### Finding a crystal with a wanted minimum optical phonon frequency among crystals that contain zinc

Using the unnamed code with r2SCAN, the minimum optical phonon frequency is calculated for one candidate at a time, to find which of 10 crystals that contain zinc has a value of 77.3 cm⁻¹, within 4.0 cm⁻¹. Earlier calculations give the bulk modulus for every candidate, as shown in the following table.

| candidate | structure | bulk modulus (GPa) |
|---|---|---|
| ZnGa2O4 | spinel | 197.7 |
| Zn2Cd3Hg3Se8 | Cmm2 | 54.1 |
| ZnGeAs2 | I-42d | 69.9 |
| ZnSnO3 | R32 | 179.4 |
| TiZnO3 | Pna2_1 | 176.6 |
| K2ZnCdP2 | P-6m2 | 36.6 |
| MgZn2Te3 | P3m1 | 44.7 |
| Mg3Zn2Hg3Se8 | Cmm2 | 53.1 |
| Mg2ZnCdO4 | P4/mmm | 165.0 |
| ZnSnO3 | R3c | 194.8 |

Among crystals that contain zinc, a higher bulk modulus has mostly been found together with a higher minimum optical phonon frequency in earlier results, so this helped decide which candidate to try next.

Starting with K2ZnCdP2, the minimum optical phonon frequency comes out as 54.2 cm⁻¹. Since the result is below the target, a crystal with a higher bulk modulus is chosen next. This is Zn2Cd3Hg3Se8, whose bulk modulus is 54.1 GPa, and it gives 18.4 cm⁻¹. Here the rule of thumb fails, because the result for Zn2Cd3Hg3Se8 moved away from the target. The bulk modulus alone does not decide the outcome, so the search continues. Since the result is below the target, a crystal with a higher bulk modulus is chosen next. This is Mg2ZnCdO4, whose bulk modulus is 165.0 GPa, and it gives 115.0 cm⁻¹. Since the result is above the target, a crystal with a lower bulk modulus is chosen next. This is ZnGeAs2, whose bulk modulus is 69.9 GPa, and it gives 74.7 cm⁻¹. Since this lies within the tolerance, this crystal is the one being searched for.